Here the question was which of 11 crystals that contain zirconium reaches a maximum zone-centre phonon frequency without LO shift of 266 cm⁻¹, to within 30 cm⁻¹. The candidates were done one after another with RPBE in SIESTA. Earlier calculations give the mean nearest-neighbour distance for every candidate, listed here:

| candidate | structure | mean nearest-neighbour distance (Å) |
|---|---|---|
| Zr4Cu3Ir | P4/mmm | 2.854 |
| ZrN | rock salt | 2.312 |
| ZrSiS | P4/nmm | 2.630 |
| PbZrO3 | cubic perovskite | 2.281 |
| ZrH2 | I4/mmm | 2.097 |
| Zr4Co4Sb3As | P-43m | 2.626 |
| ZrO2 | P4_2/nmc | 2.087 |
| BaZrO3 | cubic perovskite | 2.307 |
| ZrSiO4 | F-43m | 1.701 |
| ZrGe2Sn | P-4m2 | 2.721 |
| ZrW2Mo | P2/m | 2.782 |

A helpful pattern from earlier work on crystals that contain zirconium is that those with a larger mean nearest-neighbour distance mostly have a lower maximum zone-centre phonon frequency without LO shift. We can use that to decide which candidate to try.

For the first run I took PbZrO3, and the result is 507 cm⁻¹.

The value is too high. Going to a larger mean nearest-neighbour distance leads to Zr4Co4Sb3As at 2.626 Å, which gives 255 cm⁻¹.

This crystal is the answer, since its result is within the tolerance of the target.